Among 13 crystals of space group P3m1, a crystal with a maximum zone-centre phonon frequency without LO shift of 1128 cm⁻¹, within 30 cm⁻¹, was sought. The maximum zone-centre phonon frequency without LO shift was calculated for one candidate at a time with PET-OMAD-S in UPET 0.3.1.

For each candidate, the volume per atom is available from earlier calculations and is given in the following table.

| candidate | volume per atom (Å³) |
|---|---|
| ZnCd3TeSe3 | 28.1 |
| LaAlP2 | 26.9 |
| HfTiTaN3 | 10.4 |
| Hg3SeS2 | 26.5 |
| ScInPN | 19.1 |
| Mg3Cd3Se2S4 | 24.8 |
| Sc2InBN4 | 12.6 |
| ZrSi5C6 | 11.3 |
| AlGa2Sb2P | 25.8 |
| NbSi7C8 | 10.8 |
| ZrTa4WC6 | 11.1 |
| ZrSi2Ge2C | 16.2 |
| Al3Ga2BN6 | 10.1 |

The choice of candidates relied on earlier results for crystals of space group P3m1, in which the maximum zone-centre phonon frequency without LO shift is mostly lower where the volume per atom is larger.

The calculation for ZrSi5C6, taken first, yields 882 cm⁻¹. Since the value falls short of the target, Al3Ga2BN6 was taken next because of its smaller volume per atom of 10.1 Å³. The result is 1119 cm⁻¹. The result matches the target of 1128 cm⁻¹ within the tolerance, so this is the crystal sought.